**Finding the right biaxial strain in the (001) plane for the band gap of ScInN2 (C2/m)**

Our aim was to tune the biaxial strain in the (001) plane until the band gap of ScInN2 (C2/m) came within 0.02 eV of 1.17 eV. All runs were done in VASP with PBEsol. The runs were limited to 0, +1.5, +3 and +4.5 %, so no other settings were available to us.

The first run, at +4.5 %, gives 0.85 eV. The value from the first run, at the extreme setting, was too low. With only one direction left to go, we moved on to +3 %. This run gave 0.98 eV.

From a straight line through the last two runs we expect the target at about +0.8 %. The nearest setting is +1.5 %, giving 1.16 eV. That lies within the tolerance of the target, so no more runs are needed.